Among 12 crystals that contain copper, we look for one with a minimum direct gap of 0.34 eV within 0.08 eV, calculating the minimum direct gap with LDA in Quantum ESPRESSO 7.5 for one candidate at a time. For each candidate, the volume per atom is already known from earlier calculations:

```json
[
  {"candidate": "Cu3AgO2", "structure": "R-3m", "volume per atom (Å³)": 13.1},
  {"candidate": "Cu2BrCl", "structure": "P3m1", "volume per atom (Å³)": 19.2},
  {"candidate": "AlCuO2", "structure": "P6_3/mmc", "volume per atom (Å³)": 9.6},
  {"candidate": "BaCuSF", "structure": "P4/nmm", "volume per atom (Å³)": 17.7},
  {"candidate": "Cu2HgSiS4", "structure": "I-42m", "volume per atom (Å³)": 18.2},
  {"candidate": "BaCuSeF", "structure": "P4/nmm", "volume per atom (Å³)": 19.0},
  {"candidate": "ScGaCu2O4", "structure": "P-3m1", "volume per atom (Å³)": 11.4},
  {"candidate": "CuScO2", "structure": "P6_3/mmc", "volume per atom (Å³)": 12.1},
  {"candidate": "KCuTe", "structure": "P6_3/mmc", "volume per atom (Å³)": 26.5},
  {"candidate": "CdCu2SiTe4", "structure": "I-42m", "volume per atom (Å³)": 26.7},
  {"candidate": "CuSbCl4", "structure": "P2/m", "volume per atom (Å³)": 22.2},
  {"candidate": "AlCuO2", "structure": "R-3m", "volume per atom (Å³)": 9.6}
]
```

For crystals that contain copper, earlier results link a larger volume per atom to a mostly smaller minimum direct gap, and the search relies on this link.

1. We calculate Cu2BrCl first and obtain 0.54 eV.
2. The result is too high. A larger volume per atom points to KCuTe, with 26.5 Å³, and the calculation gives 0.74 eV.
3. The rule of thumb fails for KCuTe, whose result moves away from the target. Other factors besides the volume per atom play a part. To bring the result down, we take a crystal with a larger volume per atom, namely CdCu2SiTe4 at 26.7 Å³. Its result is 0.37 eV.

With this value within the tolerance, the search has found its crystal after three runs.